Which thickness of a film with (100) faces gives Ru5Si3 (Pbam) a mean nearest-neighbour distance of 2.4119 Å, to within 0.0002 Å? PET-OMat-S runs in UPET settle this. Only the settings 5.2, 7.8, 10.4 and 13 Å are available for runs.

First run: 5.2 Å, giving 2.4431 Å.

Since the first run sat at one end of the range and came out too high, only the settings on the opposite side are left. 7.8 Å is next and gives 2.4125 Å.

The last step went the right way but not far enough. The next run, at 10.4 Å, gives 2.4124 Å.

The step helped but did not reach the target. A run further on, at 13 Å, yields 2.4119 Å.

This lies within the tolerance of the target, so no further run is needed. Total: four runs.

In order, the runs were as follows.

| thickness (Å) | mean nearest-neighbour distance (Å) |
|---|---|
| 5.2 | 2.4431 |
| 7.8 | 2.4125 |
| 10.4 | 2.4124 |
| 13 | 2.4119 |